Among 15 films that contain tungsten, one with a density of states near the Fermi level of 0.34 states/eV per atom within 0.03 states/eV per atom is sought. Candidates are calculated one after another using r2SCAN in the unnamed code.

Values of mean nearest-neighbour distance for the candidates, obtained in earlier calculations, are collected in the table below.

<table>
<tr><th>candidate</th><th>crystal structure</th><th>film</th><th>mean nearest-neighbour distance (Å)</th></tr>
<tr><td>TaWMo2(010)</td><td>Cmm2</td><td>6.8 Å</td><td>2.71</td></tr>
<tr><td>WB3(10-10)</td><td>R-3m</td><td>4.5 Å</td><td>1.79</td></tr>
<tr><td>WMo2C3(11-20)</td><td>P-6m2</td><td>4.3 Å</td><td>2.07</td></tr>
<tr><td>TiWSi2(010)</td><td>–</td><td>8 Å, W at the surface</td><td>2.64</td></tr>
<tr><td>W2MoSi6(001)</td><td>C2/m</td><td>13.4 Å</td><td>2.54</td></tr>
<tr><td>CoRe2W(10-10)</td><td>–</td><td>9 Å, W at the surface</td><td>2.59</td></tr>
<tr><td>NbWSi2C4(11-20)</td><td>P3m1</td><td>4.7 Å</td><td>1.89</td></tr>
<tr><td>W3Mo(010)</td><td>Cmmm</td><td>4.5 Å</td><td>2.59</td></tr>
<tr><td>Ta4WMo5(110)</td><td>P4/mmm</td><td>4.5 Å</td><td>2.63</td></tr>
<tr><td>W4Mo(0001)</td><td>R-3m</td><td>4.5 Å</td><td>2.48</td></tr>
<tr><td>W2C(010)</td><td>Pbcn</td><td>9.1 Å</td><td>2.08</td></tr>
<tr><td>Ir3W(10-11)</td><td>P6_3/mmc</td><td>12.9 Å</td><td>2.65</td></tr>
<tr><td>AlWO4(010)</td><td>P2_1/c</td><td>6.8 Å</td><td>1.84</td></tr>
<tr><td>Ta3NbWC5(100)</td><td>–</td><td>9 Å, W at the surface</td><td>2.08</td></tr>
<tr><td>Nb2WCN2(010)</td><td>Amm2</td><td>8.8 Å</td><td>2.14</td></tr>
</table>

Among films that contain tungsten, a larger mean nearest-neighbour distance has in earlier results mostly gone together with a higher density of states near the Fermi level, and the selection follows this relation.

The first candidate is TaWMo2(010), with a density of states near the Fermi level of 0.89 states/eV per atom.

This is too high, so a crystal with a smaller mean nearest-neighbour distance is taken next: W2C(010), whose mean nearest-neighbour distance is 2.08 Å. It gives 0.49 states/eV per atom.

By a linear estimate, the target corresponds to a mean nearest-neighbour distance of about 1.84 Å. AlWO4(010), whose mean nearest-neighbour distance of 1.84 Å is nearest among the remaining candidates, yields 0.43 states/eV per atom.

A result above the target calls for a crystal with a smaller mean nearest-neighbour distance. The next candidate, WB3(10-10) (1.79 Å), gives 0.34 states/eV per atom.

With its result inside the tolerance, this crystal is the one sought, and no further candidates are examined.